Search for the strain along [0001] under uniaxial stress that gives LiTaO3 (R3c) a target density

For LiTaO3 (R3c), the strain along [0001] under uniaxial stress is varied until the density equals 7.486 g/cm³ within 0.005 g/cm³. All runs use r2SCAN+SOC in the unnamed code. Calculations are possible at -1.6, -0.8, 0, +0.8 and +1.6 % and at no other setting.

At +0.8 %, the first result is 7.434 g/cm³.

The value so far is too low. Since stretching a crystal usually lowers its density, -0.8 % was run next. It gave 7.485 g/cm³.

This is close enough to the target. The search was completed in two runs.